### Searching among crystals of four elements for a crystal with a chosen formation energy

Calculations at the SevenNet-l3i5 level in SevenNet are used here to find, one by one, which of 11 crystals of four elements has a formation energy of -1.04 eV/atom, within 0.10 eV/atom. Known values of mean atomic mass for the candidates are collected below.

```
candidate    structure  mean atomic mass (u)
ScPb2BiO6        Fm-3m                 76.43
Zn6Al3GaO12         Pm                 33.41
Zn2Hg2Te3S        Pmm2                118.35
Co3Ru3WMo           Pm                 94.97
Hf2Ti2CN          Cmmm                 79.79
K2TaNbO6           R3m                 44.80
KLaHf2O6        P4/mmm                 63.10
TiCoRuSi6         Imm2                 41.82
SiGePb2O8         Cmm2                 53.59
Y2TaPO8             Cm                 43.14
LaYAl2O6            Pm                 37.78
```

The choice of candidates draws on earlier results for crystals of four elements, in which those with a higher mean atomic mass mostly show a higher formation energy.

1. The search begins with K2TaNbO6, which gives -2.56 eV/atom.
2. Too low. Next is Hf2Ti2CN, whose mean atomic mass of 79.79 u is higher, with a result of -0.98 eV/atom.

The search is complete after two runs, since this crystal meets the target.